### Adjusting the strain along [0001] under uniaxial stress to obtain a chosen transverse strain for VAlC2 (P3m1)

This part of the report searches for the strain along [0001] under uniaxial stress that gives VAlC2 (P3m1) a transverse strain of -0.29 %, within 0.04 %, based on calculations with PBEsol in VASP. Only the settings -2, -1, +1 and +2 % were available for the runs.

Starting at +2 %, the calculation returns -0.43 %. It is known that a crystal that is stretched in one direction usually shrinks across it. As the current value was too low, this pointed towards -1 %, and that run returned 0.21 %. The last two runs give a straight line that meets the target at roughly +1.3 %, and the run at the closest available setting, +1 %, gives -0.21 %. Neither +1 % nor +2 % meets the tolerance, although the target of -0.29 % lies between their results and the two settings are neighbours. The closest result is -0.21 %, from +1 %. Drawing a straight line between both results gives about +1.4 % for the target.